## Selecting a crystal by its mean nearest-neighbour distance from among crystals of space group Pnma

Which of 12 crystals of space group Pnma has a mean nearest-neighbour distance of 2.28 Å, within 0.05 Å? The mean nearest-neighbour distance is calculated for one candidate at a time, with PBEsol in VASP.

Each candidate's mean atomic mass is available beforehand and is shown in the table.

| candidate | mean atomic mass (u) |
|---|---|
| LiNb2O5 | 34.09 |
| Ba2CdO3 | 72.51 |
| MgGeO3 | 28.99 |
| LiMgPO4 | 18.03 |
| LiTa2O5 | 56.10 |
| CoB | 34.87 |
| Y2O3 | 45.16 |
| RbBaI3 | 120.70 |
| LaGe | 105.77 |
| Ni2Ge | 63.34 |
| LiV2O5 | 23.60 |
| YCrO3 | 37.78 |

For crystals of space group Pnma, earlier results indicate that a higher mean atomic mass mostly goes with a larger mean nearest-neighbour distance, and the choice of candidates is guided by this.

For Ba2CdO3, taken first, the result is 2.40 Å. This is too high, so a crystal with a lower mean atomic mass is chosen next: Ni2Ge, with a mean atomic mass of 63.34 u. It gives 2.36 Å. A linear estimate from the last two results suggests a mean atomic mass of about 45.00 u. The closest remaining candidate is Y2O3, at 45.16 u, which yields 2.25 Å. With this value the target of 2.28 Å is met within the tolerance, and this crystal is taken as the one sought.